Finding the pressure at which GaAlAs2 (P-4m2) reaches a target minimum direct gap

At which pressure does the minimum direct gap of GaAlAs2 (P-4m2) reach 1.212 eV, within 0.010 eV? Calculations with PBEsol in VASP 6.6.1 are used to find it. Runs are possible at 0, 1, 2 and 3 GPa only.

The first run, at 2 GPa, gives 1.154 eV. The value is too low, and a single point gives no direction. A second run at 3 GPa gives 1.217 eV. This matches the target within tolerance. Two runs in total.